Which pressure brings the lattice parameter a of Ti3SbO2 (P-3m1) to 3.030 Å, give or take 0.003 Å? Runs with HISS in the unnamed plane-wave code settle it. The available runs cover 0, 3, 6, 9 and 12 GPa and nothing in between.

The search opens at 0 GPa, where the result is 3.048 Å. The value so far is too high. Since pressure usually shortens the lattice parameters, the next setting to try is 6 GPa, which gives 3.017 Å. A linear estimate based on the last two runs lands at about 3.5 GPa, so the next run uses 3 GPa, the nearest available setting. It gives 3.032 Å. With the target reached within the tolerance, no further runs are needed. In total the search took three runs.